At which biaxial strain in the (0001) plane does the volume per atom of BN (P6_3/mmc) come to 9.120 Å³, within 0.030 Å³? This was determined from r2SCAN+rVV10 calculations performed in the unnamed plane-wave code. Runs are available at -1, 0, +1 and +2 % and at no other settings.

The search started at 0 %, where the value obtained was 8.912 Å³. The value obtained so far was too low. Since stretching a crystal usually gives it more volume, the next run used +2 %, which gave 9.305 Å³.

A straight line through the last two points reaches the target at about +1.1 %. The nearest available setting is +1 %, which gave 9.108 Å³. With this value inside the tolerance, the search was concluded.

The following table gathers every run mentioned in this section, arranged in the order in which each was made.

```
strain (%)  volume per atom (Å³)
0                          8.912
2                          9.305
1                          9.108
```